### Progress on finding a wanted density of states near the Fermi level among crystals of two elements

This report follows a search among 9 crystals of two elements. The target is a density of states near the Fermi level of 0.436 states/eV per atom within 0.020 states/eV per atom, and we calculate each candidate with revPBE+D3(BJ) in Quantum ESPRESSO. A relaxation with PBEsol provides the crystal structures for these calculations.

Below, we list the mean atomic mass of each candidate, available before the search.

```
candidate    structure  mean atomic mass (u)
Ag2F         CdI2 type                  78.2
Li3Hg            Fm-3m                  55.4
GaBi       zinc blende                 139.4
BaSi              Cmcm                  82.7
CuO           P4_2/mmc                  39.8
Ag3Au         P6_3/mmc                 130.1
Ag3Au             R-3m                 130.1
CaSn              Cmcm                  79.4
Ag3Au       Cu3Au type                 130.1
```

Earlier results for crystals of two elements show that those with a higher mean atomic mass mostly have a lower density of states near the Fermi level, and this guides the choice. Our first calculation, for Ag3Au (R-3m), yields a density of states near the Fermi level of 0.253 states/eV per atom. To bring the value up, we take CaSn, a crystal with a lower mean atomic mass of 79.4 u. The result is 0.495 states/eV per atom. By linear estimate from the last two results, the target lies near a mean atomic mass of 91.8 u. The closest remaining candidate, BaSi at 82.7 u, gives 0.296 states/eV per atom. After three runs, the search stops here. The results point to a mean atomic mass between 79.4 u and 82.7 u for the wanted crystal, yet no untried candidate lies in that interval. The nearest value comes from CaSn, with 0.495 states/eV per atom.